# Finding the strain along [001] under uniaxial stress at which Hf5C2N3 (I4/mmm) reaches a target mean nearest-neighbour distance

This section seeks the strain along [001] under uniaxial stress that brings the mean nearest-neighbour distance of Hf5C2N3 (I4/mmm) to 2.2654 Å, within 0.0030 Å. The calculations are done with PET-OMat-S in UPET. Within this work, runs are possible at -2.4, -1.2, 0, +1.2 and +2.4 % and at no other settings.

The first run, at 0 %, gives 2.2541 Å. It is known that stretching a crystal usually moves its atoms apart. With the present value too low, the next run therefore uses +1.2 %, which yields 2.2667 Å.

The run at +1.2 %, with 2.2667 Å, meets the target of 2.2654 Å. In all, two runs were needed. Exactly 2.2654 Å would follow, by interpolation between the runs, at about +1.08 %.